The target is a formation energy of −3.5177 eV/atom, within 0.1000 eV/atom, and the candidates are 12 crystals of space group I4/m. Calculations with r2SCAN in GPAW are run for one candidate after another. The following table gives the mean atomic mass of every candidate, which is known in advance.

| candidate | mean atomic mass (u) |
|---|---|
| Nb5Se4 | 86.71 |
| NbSnPb2O6 | 72.20 |
| Sr2HfTiO6 | 49.76 |
| Nb5Te4 | 108.33 |
| Sr2HfRuO6 | 55.08 |
| Nb5S4 | 65.86 |
| YIn4N5 | 61.82 |
| Rb2KScF6 | 36.90 |
| Sr2HfPbO6 | 65.69 |
| ZrHf4N5 | 87.52 |
| Sr2TiNbO6 | 41.20 |
| Hf5S4 | 113.41 |

Earlier results for crystals of space group I4/m show that those with a higher mean atomic mass mostly have a higher formation energy. The next candidate is chosen with this in mind. The first candidate is Sr2HfPbO6, with a calculated formation energy of −2.7754 eV/atom. The result is above the target. The search therefore moves to a crystal with a lower mean atomic mass, Sr2HfTiO6 (49.76 u), which gives −3.5288 eV/atom. This crystal is the one that was looked for, so the search ends here.